This experiment searches 11 crystals of three elements for a maximum zone-centre phonon frequency without LO shift of 160.9 cm⁻¹, allowing 20.0 cm⁻¹ either way. Each candidate is calculated separately with PET-OMAD-S, using UPET. Before the search starts, the mean nearest-neighbour distance of the candidates is already available from earlier calculations. The values are collected here.

| candidate | mean nearest-neighbour distance (Å) |
|---|---|
| NiPtSi2 (Pmc2_1) | 2.3231 |
| Ga4SbAs3 (P-43m) | 2.4892 |
| La2ScGa9 (P-3m1) | 2.8705 |
| Ta3Nb5N8 (Pm) | 2.1860 |
| AlIn2As3 (Imm2) | 2.5167 |
| CdAg5Pb2 (Pmm2) | 2.8961 |
| Hf4CN3 (Pm-3m) | 2.2617 |
| HfSn5N8 (F-43m) | 2.1129 |
| HfTa2C3 (Immm) | 2.2300 |
| Sc3GaPb (Pm-3m) | 2.7064 |
| HfPdGe (P4/nmm) | 2.6084 |

For crystals of three elements, earlier results suggest that the mean nearest-neighbour distance and the maximum zone-centre phonon frequency without LO shift mostly move in opposite directions. Candidates with a larger mean nearest-neighbour distance are therefore expected to have a lower maximum zone-centre phonon frequency without LO shift. We start with Sc3GaPb. Its maximum zone-centre phonon frequency without LO shift comes out as 351.1 cm⁻¹. The value is too high, so the search turns to a larger mean nearest-neighbour distance: CdAg5Pb2, at 2.8961 Å, gives 151.5 cm⁻¹. With this the search is complete. This crystal meets the target of 160.9 cm⁻¹ within the tolerance.